Among 10 crystals of space group Cmmm that contain oxygen, we looked for a density of 9.6 g/cm³, within 0.1 g/cm³. The density was computed with PET-OMAD-S in UPET 0.3.1 for one candidate at a time. Below, the candidates are listed with their known mean atomic mass.

```
candidate   mean atomic mass (u)
W2SeO9                     49.22
HfGeO4                     52.52
Mg3ZnO4                    25.29
TiGeO4                     30.75
ZrGeO4                     37.98
Ti3GeO8                    28.69
Ba3ZrTi2O9                 49.53
WMoO6                      46.97
Bi4TeSeO4                 110.65
VRuO4                      36.00
```

We guided the choice by a trend seen in earlier results for crystals of space group Cmmm that contain oxygen. Those with a higher mean atomic mass mostly show a higher density. We began with VRuO4, which gives 6.0 g/cm³. The result falls short of the target. HfGeO4, with its higher mean atomic mass of 52.52 u, gives 8.0 g/cm³. To raise the result, we chose Bi4TeSeO4, whose mean atomic mass is higher (110.65 u). This gives 9.6 g/cm³. It is therefore the crystal we were looking for. The search took three runs.